This section finds the biaxial strain in the (0001) plane at which GaHgSn2O6 (R3) has a mean nearest-neighbour distance of 2.1012 Å, within 0.0010 Å. The runs use CHGNet 0.3.0 in the chgnet package. Runs are available only at 0, +1, +2 and +3 %.

A first run is made at +1 %. The result is 2.0909 Å. So far the value is too low. It is known that stretching a crystal usually moves its atoms apart. The search therefore moves to +2 %, which gives 2.1011 Å. This is within the tolerance. The search ends here.